Task: which of 9 crystals of space group P-4m2 that contain nitrogen has a mean nearest-neighbour distance of 2.35 Å, within 0.02 Å? We calculate the mean nearest-neighbour distance with PBE+D3(BJ) in CP2K, one candidate at a time.

The table below lists the known mean atomic mass of each candidate.

```
candidate,mean atomic mass (u)
AlPN2,21.5
GaAl3N4,25.8
GaAlN2,31.2
B2AsN,27.6
In2PN,68.7
GaInN2,53.1
AlBN2,16.5
Ga2PN,46.1
In2SbN,91.4
```

For crystals of space group P-4m2 that contain nitrogen, earlier results show that a higher mean atomic mass mostly goes with a larger mean nearest-neighbour distance. We use this to pick the next candidate. The first candidate is B2AsN. The calculation gives 1.77 Å. The value is below the target. So the next crystal should have a higher mean atomic mass. In2PN has 68.7 u, and it gives 2.31 Å. The result is too low. Next comes a crystal with a higher mean atomic mass. We take In2SbN (91.4 u) and get 2.40 Å. The target was 2.35 Å. Based on the results and the rule behind the search, the mean atomic mass of the wanted crystal should lie between 68.7 u and 91.4 u. No candidate left to try has a mean atomic mass there. The nearest value came from In2PN: 2.31 Å.